# Search over share of As replaced by P for a given density of LaPd2As2 (I4/mmm)

For LaPd2As2 (I4/mmm), the share of As replaced by P is varied until the density is within 0.030 g/cm³ of 8.169 g/cm³. The runs use SevenNet-0 in SevenNet. Only the following settings can be computed: 0, 25, 50, 75 and 100 %.

The initial run is at 75 %. It gives 7.852 g/cm³. The value is too low. A single run gives no direction, so a second run follows at 50 %, giving 7.971 g/cm³. Fitting a straight line to the last two results puts the target near 8 %. The run is made at 0 %, the nearest available setting, giving 8.344 g/cm³. A straight line through the last two runs reaches the target at about 23 %. The nearest available setting is 25 %, which gives 8.167 g/cm³. With this result the target of 8.169 g/cm³ is met within the tolerance, after four runs in total.